The question is which of 10 crystals that contain chlorine has a maximum zone-centre phonon frequency without LO shift of 121 cm⁻¹, within 10 cm⁻¹. I calculate the maximum zone-centre phonon frequency without LO shift with LDA in VASP, one candidate at a time. Earlier calculations give the mean nearest-neighbour distance for each candidate, as follows.

| candidate | mean nearest-neighbour distance (Å) |
|---|---|
| Li2ICl (R-3m) | 2.661 |
| Li5Br2Cl3 (R-3m) | 2.537 |
| CsCdCl3 (cubic perovskite) | 2.776 |
| BaBiClO2 (Cmcm) | 2.478 |
| KPbIBrCl (Pmmm) | 3.093 |
| Tl2ICl (R-3m) | 3.171 |
| NaICl2 (R-3m) | 2.680 |
| BaCaCl2F2 (P4mm) | 2.592 |
| Na3ClO (Pm-3m) | 2.375 |
| Na2ICl (R-3m) | 2.883 |

Earlier results for crystals that contain chlorine show that those with a larger mean nearest-neighbour distance mostly have a lower maximum zone-centre phonon frequency without LO shift. This relation guides the choice among the candidates.

The first calculation, for BaCaCl2F2, gives a maximum zone-centre phonon frequency without LO shift of 323 cm⁻¹. Above the target, so next comes Na2ICl, whose mean nearest-neighbour distance is larger at 2.883 Å. It gives 203 cm⁻¹. A straight line through the last two results puts the target at a mean nearest-neighbour distance of about 3.082 Å. Of the remaining candidates, KPbIBrCl comes nearest (3.093 Å), and it gives 169 cm⁻¹. Since the result is above the target, I picked a crystal with a larger mean nearest-neighbour distance: Tl2ICl, at 3.171 Å. It gives 120 cm⁻¹. This is the crystal I was looking for, so the search ends here.